Matching a target band gap within crystals that contain aluminium

This section identifies a crystal among 14 crystals that contain aluminium whose band gap equals 1.32 eV within 0.08 eV. Each candidate is calculated in turn with PBE+D3(BJ) in GPAW. The crystal structures come from a prior relaxation with PBEsol. For every candidate, the mean atomic mass is already known and appears in the table below.

```
candidate           mean atomic mass (u)
Al2Ga2InSb5 (C2)                      92
AlGaBSb3 (P3m1)                       79
AlIn5Bi6 (P-4m2)                     155
AlGa2In3N6 (P31m)                     50
AlIn2As2P (Imm2)                      73
AlIn4Sb2As3 (C2)                      95
Al3Ga3As2P4 (Cm)                      47
AlGaIn4Sb4As2 (Cm)                    99
AlGa2In2Sb5 (P1)                     100
AlIn2N3 (P3m1)                        50
AlH3 (R-3c)                            8
AlCuO2 (P6_3/mmc)                     31
Al2GaP3 (Imm2)                        36
Al2Ag2SeS3 (C2)                       56
```

The choice of candidates follows a trend seen in earlier results for crystals that contain aluminium. In these, a higher mean atomic mass usually comes with a smaller band gap.

For AlCuO2, the first candidate, the calculation gives 1.96 eV. The result lies above the target, which points to Al2Ag2SeS3 with its higher mean atomic mass of 56 u. It yields 1.73 eV. From a straight line through the two most recent results, the target corresponds to a mean atomic mass of about 101 u. The closest remaining crystal is AlGa2In2Sb5 (100 u), with a result of 0.23 eV. A straight line through the last two results puts the target at a mean atomic mass of about 68 u. Of the remaining candidates, AlIn2As2P comes closest (73 u) and gives 0.64 eV. After four runs, we close the search without a suitable crystal. To meet the target of 1.32 eV, the crystal needs a mean atomic mass between 56 u and 73 u according to the data and the search rule. No remaining candidate falls in this interval, and Al2Ag2SeS3 comes closest at 1.73 eV.